# MoTeS (R3m): biaxial strain in the (0001) plane needed for a chosen density

This search looks for the biaxial strain in the (0001) plane that brings the density of MoTeS (R3m) to 7.11 g/cm³, within 0.03 g/cm³, using PET-OMAD-S+D3(BJ) in UPET. We can run at -3, -1.5, 0, +1.5 and +3 %, nothing in between.

The first run, at 0 %, gives 7.38 g/cm³. Next run: +1.5 %, chosen because the value is too high and stretching a crystal usually lowers its density. It gives 7.23 g/cm³.

A straight line through the last two runs reaches the target at about +2.7 %. The nearest available setting is +3 %, which gives 7.10 g/cm³. The search ends with this run, as the result lies within the tolerance.

Full run list, in order:

| strain (%) | density (g/cm³) |
|---|---|
| 0 | 7.38 |
| 1.5 | 7.23 |
| 3 | 7.10 |